The task is to find which of 8 crystals of space group Imm2 that contain oxygen has an effective electron mass of 1.2 mₑ, within 0.1 mₑ. Single-candidate runs with PBE in SIESTA are used. The crystal structures were relaxed beforehand with PBEsol. Earlier calculations give the following values of the band gap for the candidates.

| candidate | band gap (eV) |
|---|---|
| HfSiGePbO8 | 0.571 |
| HfSiGeSnO8 | 1.825 |
| ZrHfSiGeO8 | 1.360 |
| HfTiSiGeO8 | 1.360 |
| HfSi2GeO8 | 2.665 |
| SrHfGa2O6 | 3.088 |
| ZnSiO3 | 2.693 |
| SrHfAl2O6 | 4.067 |

For crystals of space group Imm2 that contain oxygen, earlier results indicate that the effective electron mass is mostly larger when the band gap is larger. This is used to select candidates.

Run 1: HfSiGePbO8, effective electron mass 0.2 mₑ. The result is too low. SrHfAl2O6, with a larger band gap of 4.067 eV, follows and gives 1.1 mₑ. This crystal satisfies the tolerance for the target value 1.2 mₑ, which ends the search after two runs.